Suppose we need the volume per atom of SiGeO4 (Cmmm) to be 8.974 Å³, within 0.005 Å³. Calculations with PBE in VASP tell us which strain along [100] under uniaxial stress achieves this. Calculations are available only at the following settings: 0, +0.5, +1 and +1.5 %.

The search opens with a run at 0 %, which gives 8.867 Å³. The value so far is too low. Since stretching a crystal usually gives it more volume, the next setting to try is +0.5 %, which gives 8.902 Å³. Following a straight line through the previous two results leads to about +1.53 %, so the next run is at +1.5 %. It gives 8.971 Å³. This is within the tolerance, so the search ends here after three runs.